Tuning the minimum direct gap of GaCuO2 (R-3m) by strain along [0001] under uniaxial stress

My aim in this section is to find the strain along [0001] under uniaxial stress at which GaCuO2 (R-3m) attains a minimum direct gap of 1.461 eV, to within 0.010 eV. The calculations were done with PBEsol, using FLEUR MaX-R8.1. Calculations are available only at the following settings: 0, +1.2, +2.4 and +3.6 %.

The run at 0 %, with which I began, gives 1.640 eV. I began at one end of the range of settings, and the result there was too high. All remaining candidates lie on the opposite side, so the second run uses +1.2 %. It gives 1.553 eV.

The straight line through the previous two results meets the target near +2.5 %. I chose +2.4 % as the closest setting and obtained 1.463 eV. This meets the target of 1.461 eV within the tolerance, which concludes the search.